## Which biaxial strain in the (001) plane gives Mn4Cu4As3P (Amm2) the wanted mean nearest-neighbour distance

We searched for the biaxial strain in the (001) plane that gave Mn4Cu4As3P (Amm2) a mean nearest-neighbour distance of 2.374 Å, within 0.001 Å. The calculations used PBEsol in Quantum ESPRESSO. We could run the calculations at -2, -1, 0, +1 and +2 % and at no other settings.

First we tried 0 %. That gave 2.369 Å. So far the result was too low. It is known that stretching a crystal usually moves its atoms apart. That pointed to +1 % as the next setting. The run gave 2.373 Å. That met the tolerance. The search was over after two runs.